### Finding the pressure that gives SnO2 (rutile) a chosen lattice parameter a

Which pressure gives SnO2 (rutile) a lattice parameter a of 4.71 Å? A deviation of up to 0.01 Å is accepted. The lattice parameter a is calculated with MACE-MPA-0+D3(BJ) in MACE. Only 0, 4, 8 and 12 GPa are open to calculation.

A first calculation at 0 GPa gives 4.79 Å. The value so far is too high. Since pressure usually shortens the lattice parameters, the next setting is 4 GPa. It gives 4.75 Å. A linear estimate from the last two points gives about 8.0 GPa. We run the closest available setting, 8 GPa, and get 4.72 Å. This is within the tolerance. The search ends.